## Protocol: setting the lattice parameter a of NaF (rock salt) through the share of F replaced by H

Target: a lattice parameter a of 4.6210 Å for NaF (rock salt), within 0.0090 Å, reached by adjusting the share of F replaced by H. Method: PET-MAD-S 1.6, in UPET. The possible settings for a run are limited to 0, 25, 50, 75 and 100 %, so the answer has to be found among these values.

Starting at 0 %, the result is 4.5974 Å.

At the outer end of the range, the first run fell short of the target. This leaves one direction open, and the protocol continues with 25 %. The value obtained there is 4.6201 Å.

The result lies close enough to the target of 4.6210 Å, and the search stops after two runs.